# Share of W replaced by Ta required for a target volume per atom in W (bcc)

Target: a volume per atom of 17.3 Å³ for W (bcc), to within 0.1 Å³. Variable: share of W replaced by Ta. Calculations: PBEsol, Quantum ESPRESSO 7.5. Calculations are available only at 0, 12.5, 50, 87.5 and 100 %.

The first run, at 50 %, gives 16.5 Å³.

The value falls short of the target. One run does not show which way to go, so the next is at 12.5 %, giving 15.9 Å³.

That step went the wrong way, so the setting is changed to the other side, 87.5 %. Result: 17.3 Å³.

The deviation from the target 17.3 Å³ is within the tolerance, so the search stops here.

The table below gives every run in chronological order.

```
share replaced (%)  volume per atom (Å³)
50                                  16.5
12.5                                15.9
87.5                                17.3
```